The biaxial strain in the (100) plane is to be found at which TiTaNbCo9 (P4mm) has an in-plane stress of 3.9 GPa, within 0.4 GPa. Calculations are done with MACE-MPA-0 in MACE. The available settings are limited to -1.6, -0.8, +0.8 and +1.6 %.

A first run at −1.6 % gives −4.9 GPa. So far the result is too low. It is known that more stretching needs more tensile stress. The next setting was therefore −0.8 %, which gave −2.4 GPa. The direction was right, the step too short. The next run, at +1.6 %, gives 4.0 GPa. The target of 3.9 GPa is met within the tolerance. The search is complete after three runs. By interpolation, the exact target of 3.9 GPa corresponds to about +1.562 %.